The question is which of 12 crystals that contain germanium has a mean nearest-neighbour distance of 2.2772 Å, within 0.0400 Å. The mean nearest-neighbour distance is calculated with LDA in SIESTA 5.4.2, one candidate at a time. The table gives the known mean atomic mass of each candidate.

```
candidate     structure  mean atomic mass (u)
GeS2             P3_121                 45.58
CoGe           P6_3/mmc                 65.78
ZrHfGe2O8           I-4                 45.25
Ge2BiSbTe5         P3m1                123.78
CoNiSiGe           Pmm2                 54.59
Mg4SiGe2SnN8         P1                 31.33
MgGeO3             C2/m                 28.99
GeSn9               R3m                114.10
GeSn4              R-3m                109.49
Ge3As4            P-43m                 73.94
Au2GeTe3           Imm2                141.56
RuMoGe2            P2_1                 85.57
```

In crystals that contain germanium, as earlier results show, the mean nearest-neighbour distance mostly rises with the mean atomic mass, being larger where the mean atomic mass is higher, and the choice follows this.

Starting with CoNiSiGe, the result is 2.3322 Å.

Too high. Moving to a lower mean atomic mass, the next candidate is GeS2 (45.58 u), which gives 2.2526 Å.

With this value inside the tolerance, the search is complete after two runs.